### Biaxial strain in the (001) plane required for a target density in InAg5SnSb (Pmm2)

Which biaxial strain in the (001) plane brings the density of InAg5SnSb (Pmm2) to 9.34 g/cm³, within 0.01 g/cm³? PET-OMAD-S calculations in UPET 0.3.1 are made at several settings to find out. Runs are available only at -3, -1.5, 0, +1.5 and +3 %.

The first run, at 0 %, gives 9.52 g/cm³. It is known that stretching a crystal usually lowers its density. The value so far being too high, +1.5 % was chosen next and gave 9.44 g/cm³. A linear estimate points to roughly +3.4 %, so the next run is at the nearest setting, +3 %. It gives 9.35 g/cm³. The value is close enough to the target, so no further run is needed. The search took three runs.